For Pb (fcc), the share of Pb replaced by Al is sought at which the density equals 8.1 g/cm³ to within 0.4 g/cm³. The calculations employ EAM and were run in LAMMPS. The available settings are limited to 0, 25, 50, 75 and 100 %, and calculations at intermediate values are not possible.

The initial run was made at 100 % and produced 2.7 g/cm³. The starting setting was the most extreme one available. Its value fell short of the target. Settings on the far side do not exist, so the search moved the other way. With 50 %, the value is 7.9 g/cm³. The search is therefore complete, having required two runs in total.